The question is at which biaxial strain in the (001) plane the mean nearest-neighbour distance of Ca2Mg2ScHfGe4 (Amm2) reaches 2.705 Å, within 0.002 Å. We answer it with PBEsol calculations in GPAW. Only the settings -1.6, -0.8, 0, +0.8 and +1.6 % can be used here, so any value in between has to be judged from these runs.

At 0 %, the result is 2.719 Å. At this point the result is too high. It is known that stretching a crystal usually moves its atoms apart. Following that, the next run uses -1.6 %, and the value there is 2.702 Å. The target is bracketed by -1.6 % and 0 %. A run at -0.8 %, in between, gives 2.711 Å. The target of 2.705 Å is bracketed by -1.6 % and -0.8 %, two neighbouring settings, and no available setting hits it within the tolerance. We report -1.6 % as the closest, at 2.702 Å. Drawing a straight line between the two results gives a crossing at about -1.33 %.